### Setting the minimum direct gap of MgZnO2 (P-4m2) through the choice of biaxial strain in the (100) plane

Find the biaxial strain in the (100) plane for which the minimum direct gap of MgZnO2 (P-4m2) is 3.37 eV, to within 0.01 eV. The minimum direct gap comes from HSE06@PBE calculations in GPAW 26.7.0. The crystal structures were relaxed beforehand with PBE, a different method from the one used here. The available settings are -1.2, 0, +1.2 and +2.4 %. There are no runs at any other setting.

The first calculation, at 0 %, yields 3.60 eV.
-1.2 % next, since the result is too high and a single run shows no direction. It gives 3.61 eV.
Wrong direction. We go to +1.2 %, on the other side, and get 3.49 eV.
The last step helped but fell short, so +2.4 % next. It gives 3.37 eV.
Inside the tolerance. The search finishes after four runs.